### Biaxial strain in the (001) plane needed for a chosen volume per atom in BAs (zinc blende)

I want the biaxial strain in the (001) plane at which the volume per atom of BAs (zinc blende) reaches 13.930 Å³, within 0.050 Å³. I calculate it with SCAN in VASP. Runs are possible at -1.5, 0, +1.5 and +3 % only.

Starting point 0 %. Result: 13.636 Å³.

So far the result is too low. I know that stretching a crystal usually gives it more volume. That points to +3 %, and there I got 14.257 Å³.

A linear estimate gives about +1.4 %. I take +1.5 %, the nearest setting, and get 13.947 Å³.

This result is within the tolerance, so no further runs are needed.